Which of 11 crystals of three elements has an elastic constant C44 of 92.5 GPa? A deviation of up to 3.0 GPa is accepted. The elastic constant C44 is computed with PBE in VASP, for one crystal after another.

Earlier calculations give the mean nearest-neighbour distance for every candidate. They are listed below.

```
candidate     structure  mean nearest-neighbour distance (Å)
ZrGeN2             R-3m                                 2.30
SiCO4             F-43m                                 1.41
ScAgS2              R3m                                 2.52
Zr5CN4           I4/mmm                                 2.30
Zn3CdSe4          P-43m                                 2.52
MnPtAs     half-Heusler                                 2.60
ZnSiO3              R32                                 1.85
CuAuSn2           P-3m1                                 2.72
Ag2ClF           P4/mmm                                 2.56
TiCo2Hg         Heusler                                 2.63
MgSiO3              R-3                                 1.83
```

Earlier results for crystals of three elements show that those with a larger mean nearest-neighbour distance mostly have a lower elastic constant C44. This guides the choice of candidates. The first candidate is CuAuSn2. Its elastic constant C44 comes out as 35.6 GPa. The value is too low. ZrGeN2 is calculated next, because its mean nearest-neighbour distance of 2.30 Å is smaller. The result is 72.1 GPa. The result lies below the target. The search moves to a smaller mean nearest-neighbour distance. The next candidate is ZnSiO3, with 1.85 Å. It yields 77.7 GPa. This result is too low. The next candidate therefore has a smaller mean nearest-neighbour distance. It is MgSiO3, with a mean nearest-neighbour distance of 1.83 Å. Its result is 93.9 GPa. Its result matches the target of 92.5 GPa within the tolerance. This crystal is the one sought.